For Pt (hcp), which biaxial strain in the (0001) plane gives a density of 20.840 g/cm³, within 0.030 g/cm³? I find out by running PBEsol calculations in VASP 6.6.1. I can only run the calculations at 0, +1.5, +3 and +4.5 %, so the answer must be picked from these settings.

At 0 %, the first result is 21.428 g/cm³. The current result is too high. I use the fact that stretching a crystal usually lowers its density to choose the side, and run +3 %. The result is 20.942 g/cm³.

I keep going the same way, to +4.5 %, since the last step was right but too short. It yields 20.828 g/cm³. Close enough: the search finishes here, after three runs in total. If I interpolate between the runs, I expect exactly 20.840 g/cm³ at about +4.34 %.